In this example we had 10 films with (100) faces and wanted to find one with a minimum direct gap of 3.02 eV, within 0.09 eV. We calculated the minimum direct gap with r2SCAN+D3(BJ)-ATM in the unnamed plane-wave code, one candidate at a time.

Before starting, we collected the mean nearest-neighbour distance of every candidate from earlier calculations, as shown in the following table.

| candidate | crystal structure | film | mean nearest-neighbour distance (Å) |
|---|---|---|---|
| Mg4Zn3O7(100) | C2/m | 9.5 Å | 2.03 |
| SiGeO4(100) | Cmmm | 6.1 Å | 1.73 |
| BiVO4(100) | I4_1/amd | 3.7 Å | 1.79 |
| Ag3AsS4(100) | Pmn2_1 | 3.9 Å | 2.25 |
| In2AgAsSe2(100) | I-4m2 | 4.3 Å | 2.54 |
| ZnAlNO(100) | Pca2_1 | 8.2 Å | 1.81 |
| SrTiO3(100) | I4/mcm | 11.1 Å | 1.99 |
| MgGeN2(100) | Pna2_1 | 8.3 Å | 1.84 |
| GaCuS2(100) | Pmn2_1 | 3.8 Å | 2.19 |
| Mg2ZnCd2S5(100) | Imm2 | 8.0 Å | 2.39 |

Among films with (100) faces, a larger mean nearest-neighbour distance had mostly gone together with a smaller minimum direct gap in earlier results. This pattern helped us decide which candidate to try. As the first candidate we took BiVO4(100). The result was 3.68 eV. Too high. We moved to a crystal with a larger mean nearest-neighbour distance and chose SrTiO3(100), at 1.99 Å. Its result was 2.95 eV. Since this matched the target of 3.02 eV closely enough, we had found the crystal we wanted.